The aim is to find which of 13 crystals that contain aluminium has an elastic constant C12 of 63.7 GPa, within 3.0 GPa. The elastic constant C12 is calculated for one candidate at a time with PET-OMat-S in UPET 0.3.1.

The volume per atom of each candidate is known from earlier calculations and is listed below.

| candidate | structure | volume per atom (Å³) |
|---|---|---|
| AlGaRu2 | Heusler | 13.7 |
| Al2Ni2Ag | R-3m | 13.8 |
| Al2GaTlBAs5 | R3m | 23.1 |
| LiAl2Rh | Heusler | 13.7 |
| TiNbAl2 | R-3m | 17.2 |
| AlCuPt | P3m1 | 14.3 |
| AlFe6PN2 | I-42m | 10.2 |
| Al2In3AsP4 | R3m | 24.6 |
| TiAlIr | P3m1 | 15.3 |
| Al2Au | CdI2 type | 17.1 |
| NbAl12 | Im-3 | 17.4 |
| ThAl4C4 | I4/m | 12.7 |
| TiTaAlRu | P4mm | 16.0 |

The candidates are crystals that contain aluminium. For such crystals that contain aluminium, earlier results link a larger volume per atom with a lower elastic constant C12 in most cases. The choice relies on this link.

For the first candidate, ThAl4C4, the elastic constant C12 comes out as 80.2 GPa. Above target. Next is TiAlIr, chosen for its larger volume per atom (15.3 Å³), with the result 63.1 GPa. With this result the target of 63.7 GPa is met, and the search stops after two runs.